The target is a shear modulus of 67.0 GPa, within 6.0 GPa, among 12 crystals of three elements. The shear modulus is obtained for one candidate at a time from PET-OMat-S calculations in UPET 0.3.1.

For each candidate, the volume per atom has been obtained in earlier calculations. These values are as follows.

```json
[
  {"candidate": "Ta2NbC3", "structure": "C2/c", "volume per atom (Å³)": 11.299},
  {"candidate": "Sc2AlN3", "structure": "Immm", "volume per atom (Å³)": 10.603},
  {"candidate": "Ni2AgTe4", "structure": "spinel", "volume per atom (Å³)": 24.634},
  {"candidate": "VWN2", "structure": "C2/c", "volume per atom (Å³)": 9.528},
  {"candidate": "Sc2InN3", "structure": "P-3m1", "volume per atom (Å³)": 12.024},
  {"candidate": "Ti3Ta5C4", "structure": "P3m1", "volume per atom (Å³)": 13.510},
  {"candidate": "Ga4FeIr3", "structure": "Im-3m", "volume per atom (Å³)": 13.768},
  {"candidate": "SrCo3O4", "structure": "Pm-3m", "volume per atom (Å³)": 12.117},
  {"candidate": "Si4Ge3Sn", "structure": "Fmm2", "volume per atom (Å³)": 23.248},
  {"candidate": "Zr2ZnPd", "structure": "P4/mmm", "volume per atom (Å³)": 18.708},
  {"candidate": "TiWGe", "structure": "P-62m", "volume per atom (Å³)": 15.924},
  {"candidate": "NiPtMo2", "structure": "Pmmm", "volume per atom (Å³)": 14.356}
]
```

Earlier results for crystals of three elements show that those with a larger volume per atom mostly have a lower shear modulus. This guides the choice of candidates.

A first calculation for Ta2NbC3 yields 173.0 GPa.

This is too high, so a crystal with a larger volume per atom is taken next: Zr2ZnPd, whose volume per atom is 18.708 Å³. It gives 26.0 GPa.

A straight line through the last two results puts the target at a volume per atom of about 16.642 Å³. Of the remaining candidates, TiWGe comes nearest (15.924 Å³), and it gives 71.4 GPa.

This crystal is the one looked for, and no further candidates need to be examined.